For ZrHf2TiO8 (Cm), I'm looking for the pressure that gives a lattice parameter a of 10.9844 Å ± 0.0100 Å, using r2SCAN in VASP. The runs are limited to the following settings: 0, 2, 4 and 8 GPa.

At 0 GPa the result is 11.0430 Å. The value so far is too high. Since pressure usually shortens the lattice parameters, the next run goes to 2 GPa, which gives 10.9842 Å. This one is inside the tolerance, and the search ends with two runs. An interpolation between runs puts exactly 10.9844 Å at about 1.99 GPa.